This entry records a search for the biaxial strain in the (110) plane that brings the density of BaSnO3 (cubic perovskite) to 7.426 g/cm³, with a tolerance of 0.020 g/cm³. Each run uses PET-OMAD-S in UPET 0.3.1. Results can only be obtained for -2.4, -1.2, 0, +1.2 and +2.4 %.

The first run, at 0 %, gives 7.188 g/cm³. At this stage the result is too low. It is known that stretching a crystal usually lowers its density, so the search moved to -1.2 %, which gave 7.308 g/cm³.

A straight line through the last two runs reaches the target at about -2.4 %. The nearest available setting is -2.4 %, which gives 7.429 g/cm³. As this is within the tolerance around the target, the search ends.